Target: a net spin moment per atom of 1.780 μB (tolerance 0.040 μB) among 11 crystals that contain chromium. I run PBE in ABINIT 10.8.3 on one candidate after another. From earlier calculations I already have the density of states near the Fermi level of each candidate:

```json
[
  {"candidate": "MgCrO3", "structure": "cubic perovskite", "DOS within 0.2 eV of the Fermi level (states/eV per atom)": 0.726},
  {"candidate": "Ti2CrN3", "structure": "P-3m1", "DOS within 0.2 eV of the Fermi level (states/eV per atom)": 0.455},
  {"candidate": "Ta2NbCrN4", "structure": "P3m1", "DOS within 0.2 eV of the Fermi level (states/eV per atom)": 0.340},
  {"candidate": "Li2CrTe2", "structure": "P-4m2", "DOS within 0.2 eV of the Fermi level (states/eV per atom)": 0.409},
  {"candidate": "CrInCN", "structure": "P4/mmm", "DOS within 0.2 eV of the Fermi level (states/eV per atom)": 0.500},
  {"candidate": "CrAs", "structure": "NiAs type", "DOS within 0.2 eV of the Fermi level (states/eV per atom)": 0.562},
  {"candidate": "CrMoB4", "structure": "Immm", "DOS within 0.2 eV of the Fermi level (states/eV per atom)": 0.489},
  {"candidate": "MnCrO4", "structure": "Cmmm", "DOS within 0.2 eV of the Fermi level (states/eV per atom)": 0.292},
  {"candidate": "CrMoB4", "structure": "P6/mmm", "DOS within 0.2 eV of the Fermi level (states/eV per atom)": 0.484},
  {"candidate": "TiCr3O6", "structure": "R3", "DOS within 0.2 eV of the Fermi level (states/eV per atom)": 0.414},
  {"candidate": "CrPb", "structure": "NiAs type", "DOS within 0.2 eV of the Fermi level (states/eV per atom)": 0.754}
]
```

I go by a trend from earlier results for crystals that contain chromium: the ones with a higher density of states near the Fermi level mostly also have a larger net spin moment per atom.

1. Run 1 is Li2CrTe2, giving 0.800 μB.
2. Too low. I switch to a higher density of states near the Fermi level, choosing MgCrO3 at 0.726 states/eV per atom: 0.400 μB.
3. For MgCrO3 the value went the wrong way despite its density of states near the Fermi level, so the rule of thumb does not hold every time. The search continues. Since the value is too low, I pick CrPb, whose density of states near the Fermi level is higher at 0.754 states/eV per atom. Result: 1.772 μB.

It matches 1.780 μB within the tolerance, so this is the crystal I wanted.